### Searching among crystals of space group Cm for a given minimum direct gap

Which of 9 crystals of space group Cm has a minimum direct gap of 2.353 eV, within 0.060 eV? The minimum direct gap is calculated for one candidate at a time with r2SCAN in VASP. Below, each candidate is listed with its mean atomic mass, which is known beforehand.

\begin{tabular}{lr}
\hline
candidate & mean atomic mass (u) \\
\hline
In8AsP7 & 75.64 \\
ScAl2B5As8 & 47.02 \\
Al2InAsP2 & 50.94 \\
Cd5HgSeS5 & 83.49 \\
Mg2ZnCdSe4 & 67.79 \\
Mg2Zn3CdO6 & 37.76 \\
Al5As4P & 46.56 \\
In4TeSe2S & 97.11 \\
Si4GeC5 & 24.50 \\
\hline
\end{tabular}

The choice is guided by a trend seen in earlier results for crystals of space group Cm: those with a higher mean atomic mass mostly show a smaller minimum direct gap.

The calculation for Al5As4P, the first candidate, gives 2.285 eV.

The result is below the target. The next candidate, Mg2Zn3CdO6, has a lower mean atomic mass of 37.76 u and gives 1.679 eV.

Contrary to the rule of thumb, Mg2Zn3CdO6 took the value further from the target. The mean atomic mass is evidently not the only factor, and the search goes on. Since the value is too low, the search turns to a lower mean atomic mass, choosing Si4GeC5 (24.50 u). It gives 2.378 eV.

This is the crystal the search was looking for, found after three runs.